Finding the biaxial strain in the (001) plane that gives SiGe3Sn2N8 (C2) its target volume per atom

Goal: find the biaxial strain in the (001) plane at which the volume per atom of SiGe3Sn2N8 (C2) reaches 12.900 Å³, within 0.030 Å³. We run MACE-MPA-0+D3(BJ) calculations in MACE 0.3.16. The setup allows runs at 0, +1.2, +2.4 and +3.6 % and at no other settings.

We begin with 0 %, which yields 12.350 Å³. We know that stretching a crystal usually gives it more volume. With the value too low, the next setting is +1.2 %, and it returns 12.530 Å³.

From the last two runs a straight line gives roughly +3.7 %. We take +3.6 % as the nearest setting. Result: 12.892 Å³. That lies close enough to 12.900 Å³, and the search ends after three runs.